Calculations with PBEsol, carried out in VASP 6.6.1, were used to determine the biaxial strain in the (001) plane at which the density of La2Al2InSb (Imm2) equals 6.04 g/cm³ within 0.02 g/cm³. The search is restricted to the computed settings, namely -3, -2, -1 and 0 %.

The first run, at 0 %, gives 6.01 g/cm³. As stretching a crystal usually lowers its density, and the value obtained so far was too low, the search continued with -1 %. The result was 6.09 g/cm³. The closest result, 6.01 g/cm³, was obtained with 0 %, but it is not within the tolerance. Neither is the result of the neighbouring setting. The two settings, -1 % and 0 %, give values on either side of 6.04 g/cm³, and a linear estimate places the target at approximately -0.4 %.